At which biaxial strain in the (100) plane does the density of Mn3Ga2Co3N2 (Pmmm) reach 8.057 g/cm³, within 0.020 g/cm³? Calculations with PET-OMat-S in UPET 0.3.1 answer this. Runs could be performed at -3, -2, -1 and 0 % and at no other settings.

Starting at 0 %, the value obtained is 7.952 g/cm³. Here the value was too low, and stretching a crystal usually lowers its density. The next setting chosen on that basis was -1 %, giving 8.065 g/cm³. That result is within the tolerance, and no further runs were needed.